Take 11 crystals of four elements. We're looking for an entropy at 298 K of 16 J/(K·mol of atoms), to within 1 J/(K·mol of atoms). We compute one candidate at a time, with PET-OMAD-S in UPET. Here's the mean atomic mass of each candidate. That part is known already.

| candidate | mean atomic mass (u) |
|---|---|
| TaRuWMo (F-43m) | 140 |
| Mg4Cu4SnSb3 (P-43m) | 70 |
| MgZn2TeSe2 (P3m1) | 73 |
| Nb2FeRuSb2 (P-4m2) | 98 |
| BaZnAsF (P4/nmm) | 74 |
| YNi2B2C (I4/mmm) | 40 |
| SrCaBrN (P2/m) | 55 |
| K4Li4Te3S (I4mm) | 50 |
| InBAsN (R3m) | 54 |
| YScP2O8 (I-4m2) | 27 |
| CaMgGe2O6 (R-3) | 31 |

Here is a useful trend. Among crystals of four elements, when the mean atomic mass is higher, the entropy at 298 K is mostly higher too. Earlier results show this. We follow it.

1. Start with YNi2B2C. It comes out at 19 J/(K·mol of atoms).
2. Above target. Next is CaMgGe2O6, whose mean atomic mass is lower, at 31 u. We get 16 J/(K·mol of atoms).

That is close enough to 16 J/(K·mol of atoms). We are done after two runs.